# A target formation energy among crystals that contain aluminium

The aim is to find, among 9 crystals that contain aluminium, one with a formation energy of −0.5206 eV/atom, within a tolerance of 0.0400 eV/atom. The calculations use PBEsol in Quantum ESPRESSO 7.5 and are done one candidate at a time. The table below gives the mean atomic mass of every candidate, which is known beforehand.

| candidate | structure | mean atomic mass (u) |
|---|---|---|
| TiTaNbAl5 | P4/mmm | 57 |
| Al2Ga2SbAs3 | P-4m2 | 67 |
| ScAl2Ga3N6 | P31m | 33 |
| Al2GaBi3 | P3m1 | 125 |
| AlAuO2 | R3m | 64 |
| AlFeBi2O6 | R-3 | 60 |
| Al2GaIn5Sb2N6 | Pm | 64 |
| AlGa2In2As3P2 | Cm | 68 |
| Al2CdTe2Se2 | Ama2 | 83 |

We rely on a trend seen in earlier results for crystals that contain aluminium. Those with a higher mean atomic mass mostly have a higher formation energy.

For the first candidate, Al2GaBi3, the formation energy comes out as 0.0910 eV/atom.

Since the result exceeds the target, the next choice is Al2CdTe2Se2, whose mean atomic mass of 83 u is lower. It yields −0.5267 eV/atom.

This crystal meets the target of −0.5206 eV/atom, and the search stops after two runs.